# Finding the strain along [1-100] under uniaxial stress that gives GaAlP2 (P3m1) a chosen mean nearest-neighbour distance

Our task is to find the strain along [1-100] under uniaxial stress at which GaAlP2 (P3m1) has a mean nearest-neighbour distance of 2.3853 Å, within 0.0020 Å. Calculations with PBE, run in GPAW, will answer it. We can carry out runs at -1, 0, +1 and +2 % and at no other settings.

The first run, at 0 %, gives 2.3901 Å. So far the value is too high. Physics gives a clear hint here: stretching a crystal usually moves its atoms apart. Following that hint, we move to −1 % and obtain 2.3813 Å. Between −1 % and 0 % the result passes 2.3853 Å, but there is no setting in between to try, and neither end lies close enough. We report −1 % as the closest, with 2.3813 Å. A linear estimate places the target near −0.5 %.